# A target minimum direct gap among crystals that contain aluminium

The task is to find a crystal with a minimum direct gap of 1.030 eV, within 0.060 eV, among 8 crystals that contain aluminium. Each candidate is calculated separately with PBE+D2 in Quantum ESPRESSO. The crystal structures had been relaxed beforehand with a different method, PBEsol. For each candidate, the mean atomic mass is known in advance, as listed below.

```
candidate          mean atomic mass (u)
InAlN2 (P3m1)                      42.5
InAlN2 (Pmn2_1)                    42.5
YAlN2 (P3m1)                       36.0
Al4GaP5 (Imm2)                     33.3
AlSb (wurtzite)                    74.4
AlAs (wurtzite)                    51.0
AlGa2As2P (I-4m2)                  57.9
NaLiAl2O4 (C2/m)                   18.5
```

Among crystals that contain aluminium, a higher mean atomic mass has in earlier results mostly gone together with a smaller minimum direct gap. The search draws on this tendency.

The first candidate is AlGa2As2P. Its minimum direct gap comes out as 1.335 eV. The result exceeds the target. We therefore turn to AlSb, whose mean atomic mass of 74.4 u is higher. Its value is 1.011 eV. This meets the target of 1.030 eV within the tolerance. The crystal sought has been found after two runs.